We look for a crystal among 12 films that contain titanium whose ionisation energy is 7.98 eV, to within 0.20 eV. Candidates are calculated one by one with r2SCAN in VASP 6.6.1. The structures used here are not relaxed with the same method. They were relaxed earlier with PBEsol. Earlier calculations give the band gap for every candidate, as shown in the following table.

```
candidate	crystal structure	film	band gap (eV)
Hf2Ti2SeO7(100)	–	8 Å, Se at the surface	2.996
KLaTiO4(100)	P4/nmm	5.7 Å	2.713
BaSrTiO4(100)	I4mm	9.8 Å	2.073
HfTiO4(001)	C2/m	12.9 Å	3.587
TiVO4(100)	Cmmm	6.4 Å	0.564
MgHfTiO5(001)	C2/m	10.1 Å	2.191
Ti3Ta2O10(001)	–	7 Å, Ta at the surface	0.274
Ti2SO3(001)	–	9 Å, S at the surface	2.317
TiTl2F6(11-20)	P-3m1	8.8 Å	3.906
ZrTiO4(100)	I-4m2	7.8 Å	3.427
TiInF4(110)	P-43m	7.2 Å	0.774
Hf2Ti2SO7(100)	–	8 Å, S at the surface	3.282
```

Among films that contain titanium, a larger band gap has mostly gone with a higher ionisation energy in earlier results. We use this to pick the next candidate.

For the first candidate, TiInF4(110), the ionisation energy comes out as 3.69 eV.

The value lies below the target. The next candidate, TiTl2F6(11-20), has a larger band gap of 3.906 eV and yields 8.01 eV.

This crystal is the one the search was for. It took two runs to find it.